# Choosing the biaxial strain in the (0001) plane that gives InCuSi2O6 (R3) its target volume per atom

We seek the biaxial strain in the (0001) plane at which InCuSi2O6 (R3) has a volume per atom of 9.707 Å³ (tolerance 0.009 Å³). The volume per atom is calculated with r2SCAN, using VASP. We may carry out runs at -0.5, 0, +0.5 and +1 % and at no intermediate or additional settings.

Starting at 0 %, the calculation gives 9.774 Å³.

At present the value is too high. It is known that stretching a crystal usually gives it more volume, so the search moves to -0.5 %. This gives 9.711 Å³. That lies within the tolerance, and the search is complete after two runs.